**Searching crystals of space group P3m1 for a target transverse speed of sound**

The goal is to find, among 12 crystals of space group P3m1, one with a transverse speed of sound of 1.447 km/s ± 0.100 km/s. Each candidate is calculated with r2SCAN in VASP.

Known values of mean nearest-neighbour distance from earlier calculations are collected here for all candidates.

```
candidate   mean nearest-neighbour distance (Å)
YBiO3                                    2.3088
GaB2As3                                  2.1290
AlInBiP                                  2.5163
AlGaBi2                                  2.7580
Al2GaBiAs2                               2.5028
Cd2HgTe3                                 2.8407
AlIn3Sb3N                                2.5376
Si5Pb                                    2.3948
Si5Ge                                    2.3600
Al3SbP2                                  2.4148
CdHg2Te2S                                2.6987
Si5Sn                                    2.3863
```

Previous results for crystals of space group P3m1 show mean nearest-neighbour distance and transverse speed of sound moving in opposite directions in most cases, with a larger mean nearest-neighbour distance usually paired with a lower transverse speed of sound. This guides the selection.

For YBiO3, the first candidate, the calculated transverse speed of sound is 2.314 km/s. That is too high, so a crystal with a larger mean nearest-neighbour distance comes next: Al3SbP2, with a mean nearest-neighbour distance of 2.4148 Å. It gives 3.712 km/s. Al3SbP2 goes against the rule of thumb: its result is further from the target, so other factors besides the mean nearest-neighbour distance matter. Since the value is too high, we choose Cd2HgTe3, whose mean nearest-neighbour distance is larger at 2.8407 Å. The result is 1.488 km/s. The search therefore ends here, with this crystal as the one sought.